This search goes through 12 point defects in crystals that contain tin one at a time, calculating the defect formation energy with PBEsol in VASP 6.6.1, until one reaches 1.164 eV within 0.200 eV.

For each candidate, the outward shift of the neighbours from earlier calculations is as follows:

```
candidate,crystal structure,defect,mean outward shift of neighbours (Å)
Na4SnO3,Cc,"Na vacancy (site 4 of 4), cell of 31 atoms",0.26
Zn2Sn3O8,P6_3mc,"Zn vacancy (4-fold site), cell of 25 atoms",0.10
Si3SnO8,C2,"Sn-on-Si antisite (site 1 of 2), cell of 24 atoms",0.30
Zr3Hf4Sn,Pmm2,"Zr vacancy (site 3 of 3), cell of 31 atoms",-0.04
Li4Mg2SiSn,Cmm2,"Si vacancy, cell of 31 atoms",0.03
CdSnAs2,I-42d,"As-on-Sn antisite, cell of 32 atoms",-0.09
TaSnS2,P6_3/mmc,"Ta vacancy, cell of 31 atoms",-0.03
RbKSn2O3,R-3m,"O vacancy, +1% biaxial strain in the (0001) plane, cell of 27 atoms",-0.21
Ni3Sn,Cu3Au type,"Sn-on-Ni antisite, cell of 32 atoms",0.06
CdSnTeSe,R3m,"Sn vacancy, cell of 27 atoms",0.04
Si2GeSnC2,P3m1,"C vacancy (next to 4 Si), cell of 23 atoms",-0.25
Sn2SO3,R-3m,"Sn vacancy (6-fold site), cell of 23 atoms",0.37
```

Among earlier results for point defects in crystals that contain tin, those with a larger outward shift of the neighbours mostly have a higher defect formation energy, which guides the choice here.

We began with the C vacancy in Si2GeSnC2, which gives -0.719 eV. Since the value falls short, we chose the As-on-Sn antisite in CdSnAs2, with a larger outward shift of the neighbours of -0.09 Å, and obtained 1.098 eV. This crystal matches the target of 1.164 eV, and the search stops.